The mean nearest-neighbour distance of Na2S (antifluorite) should come to 2.68 Å (tolerance 0.01 Å). The pressure is varied, and each setting is calculated with PBEsol in Quantum ESPRESSO. We can set up runs at 0, 1.5, 3 and 6 GPa and at no other setting.

First run at 3 GPa: 2.74 Å. Current value too high. As pressure usually brings the atoms closer together, 6 GPa is the setting to try now. It gives 2.68 Å. This meets the target of 2.68 Å. Search ends.